This entry documents a search among 9 crystals of space group P-43m that contain nitrogen for a band gap of 3.0 eV (tolerance 0.2 eV), evaluating candidates individually with LAK in VASP. The volume per atom of each candidate is known from earlier calculations and is listed below.

| candidate | volume per atom (Å³) |
|---|---|
| ScAl3N4 | 11.5 |
| In4As3N | 25.9 |
| In4P3N | 23.7 |
| Al3BN4 | 9.3 |
| Al3SbN4 | 12.5 |
| Al3AsN4 | 11.8 |
| GaIn3N4 | 15.0 |
| AlIn3N4 | 14.6 |
| GaAl3N4 | 10.8 |

In earlier results for crystals of space group P-43m that contain nitrogen, the band gap was mostly smaller when the volume per atom was larger. This tendency is used to select among the candidates.

The first candidate is Al3SbN4, with a band gap of 0.0 eV.

Too low, so the search moves to a smaller volume per atom. GaAl3N4, with 10.8 Å³, gives 4.4 eV.

On a straight line through the last two points, the target corresponds to a volume per atom of approximately 11.3 Å³. The nearest remaining crystal, ScAl3N4 (11.5 Å³), gives 4.0 eV.

As the result exceeds the target, the next candidate should have a larger volume per atom. Al3AsN4, with 11.8 Å³, yields 0.0 eV.

The search closes here without a result. According to the results collected and the rule used to guide the search, a crystal meeting the aim would have a volume per atom from 11.5 Å³ to 11.8 Å³, and no untried candidate lies in this range. The closest approach, 4.0 eV, belongs to ScAl3N4.